# The strain along [0001] under uniaxial stress at which AuPt (WC type) reaches the wanted density

The density of AuPt (WC type) should come to 19.591 g/cm³, within 0.008 g/cm³. I searched for the strain along [0001] under uniaxial stress that does this, using r2SCAN in GPAW. We can only run it at -1, -0.5, 0, +0.5 and +1 %.

First I tried 0 %. The result was 19.613 g/cm³.

The value is too high. From physics, stretching a crystal usually lowers its density. So the next run uses +1 %. The result is 19.533 g/cm³.

A straight line through the last two runs reaches the target at about +0.27 %. The nearest available setting is +0.5 %. It gave 19.574 g/cm³.

No setting hits the target. 0 % and +0.5 % sit next to each other, and 19.591 g/cm³ falls between their results. Neither is close enough. The best is +0.5 % at 19.574 g/cm³. Linear interpolation puts the target at about +0.28 %.

Here are all the runs, in the order I made them.

| strain (%) | density (g/cm³) |
|---|---|
| 0 | 19.613 |
| 1 | 19.533 |
| 0.5 | 19.574 |